We look for a crystal among 13 crystals that contain oxygen whose maximum zone-centre phonon frequency without LO shift is 476 cm⁻¹, within 20 cm⁻¹. The maximum zone-centre phonon frequency without LO shift is calculated with RPBE, using SIESTA, for one candidate after the other.

The mean nearest-neighbour distance of each candidate is known from earlier calculations and is listed below.

```
candidate                  mean nearest-neighbour distance (Å)
GaInCu2O4 (P-3m1)                                        1.959
HfTiO4 (I-4m2)                                           2.012
ScGaCu2O4 (P-3m1)                                        1.942
Ba2SnPbO6 (Fm-3m)                                        2.321
Ag2O (Pn-3m)                                             2.121
PbTiO3 (cubic perovskite)                                2.164
MgZnO2 (P3m1)                                            2.024
SiO2 (I4_1/amd)                                          1.777
ZrSiO4 (F-43m)                                           1.701
Li5CuSO2 (P4/mmm)                                        2.027
KAsO2 (R-3m)                                             2.405
TiCdSO2 (P4/mmm)                                         2.212
BaZrO3 (cubic perovskite)                                2.307
```

For crystals that contain oxygen, a larger mean nearest-neighbour distance has mostly gone together with a lower maximum zone-centre phonon frequency without LO shift in earlier results, and this helps us decide which candidate to try.

The first candidate is SiO2, with a maximum zone-centre phonon frequency without LO shift of 897 cm⁻¹. Too high. The next choice is BaZrO3, with a larger mean nearest-neighbour distance of 2.307 Å, and it yields 448 cm⁻¹. The value falls short of the target, so we go to a smaller mean nearest-neighbour distance. For PbTiO3 (mean nearest-neighbour distance 2.164 Å), the result is 454 cm⁻¹. Since the result is below the target, we look for a smaller mean nearest-neighbour distance. Ag2O, at 2.121 Å, gives 490 cm⁻¹. Since this is close enough to 476 cm⁻¹, we have found the crystal and stop here after four runs.